**Finding the strain along [111] under uniaxial stress that gives AlN (rock salt) a prescribed minimum direct gap**

The question to be answered is at which strain along [111] under uniaxial stress the minimum direct gap of AlN (rock salt) reaches 5.353 eV, within 0.020 eV. It is answered by calculations with PBEsol in GPAW 26.7.0. Calculations can be carried out at the following settings only: -1, 0, +1 and +2 %.

The search is begun at 0 %, where 5.537 eV is found. A value above the target is obtained, and a second point is needed to see the trend. At +2 %, the result is 5.173 eV.

A straight-line estimate from the last two runs gives approximately +1.0 %. The nearest possible setting, +1 %, is taken, and a value of 5.361 eV results. Since this lies within the tolerance, no further run is needed.